Finding the share of Ga replaced by In that gives Ga2C3N6 (R-3c) the wanted band gap

I want to know at what share of Ga replaced by In the band gap of Ga2C3N6 (R-3c) comes to 1.90 eV, within 0.02 eV, and I determine this from PBEsol calculations run in the unnamed code. The settings open to me are 0, 25, 50, 75 and 100 %. Nothing in between can be run.

The first run, at 75 %, gives 2.06 eV. The result lies above the target. To see which way the value moves, I made a second run at 100 %. It comes out at 2.15 eV. From the last two runs, a linear estimate points to about 31 %, so I chose 25 % as the nearest available setting. It gives 1.91 eV. This value is acceptable, and I stopped the search.